The band gap of AlInSbP (Pmm2) as a function of strain along [001] under uniaxial stress: search for the target value

For AlInSbP (Pmm2), the strain along [001] under uniaxial stress giving a band gap of 0.926 eV within 0.005 eV is located with HSE06@PBE calculations in GPAW. The calculations were based on structures previously relaxed with PBEsol. Runs are restricted to -3, -2, -1 and 0 %, and no other settings can be used.

The calculation at 0 % yields 0.862 eV.
With the end of the range already tried and found too low, the remaining settings all lay on one side. Of these, -2 % was chosen next. It gave 0.926 eV.
This is within the tolerance, and the search ends.